Which of 10 crystals that contain zirconium has a mean nearest-neighbour distance of 2.81 Å, within 0.03 Å? To answer this, we calculate the mean nearest-neighbour distance of one candidate after another with rSCAN in VASP. The table below gives the mean atomic mass of every candidate, which is known beforehand.

```json
[
  {"candidate": "Sr2ZrTiO6", "structure": "P4mm", "mean atomic mass (u)": 41.0},
  {"candidate": "ZrTaC2", "structure": "P4/mmm", "mean atomic mass (u)": 74.0},
  {"candidate": "Zr3HfO8", "structure": "P-4m2", "mean atomic mass (u)": 48.3},
  {"candidate": "Zr2HfO6", "structure": "P-3m1", "mean atomic mass (u)": 50.8},
  {"candidate": "ZrPdTe4", "structure": "P-3m1", "mean atomic mass (u)": 118.0},
  {"candidate": "Ba3Zr2TiO9", "structure": "P-3m1", "mean atomic mass (u)": 52.4},
  {"candidate": "ZrAs", "structure": "rock salt", "mean atomic mass (u)": 83.1},
  {"candidate": "BaZrFe2O6", "structure": "P4/mmm", "mean atomic mass (u)": 43.6},
  {"candidate": "ZrTiN2", "structure": "P-6m2", "mean atomic mass (u)": 41.8},
  {"candidate": "ZrHf2Pb3O9", "structure": "P4/mmm", "mean atomic mass (u)": 80.9}
]
```

For crystals that contain zirconium, earlier results indicate that the mean nearest-neighbour distance is mostly larger where the mean atomic mass is higher. The choice of candidate is guided accordingly.

Starting with Sr2ZrTiO6, we obtain 2.09 Å. The result falls short of the target. We therefore turn to ZrPdTe4, whose mean atomic mass is higher at 118.0 u, and obtain 2.81 Å. This crystal is therefore the one sought, and the search ends here.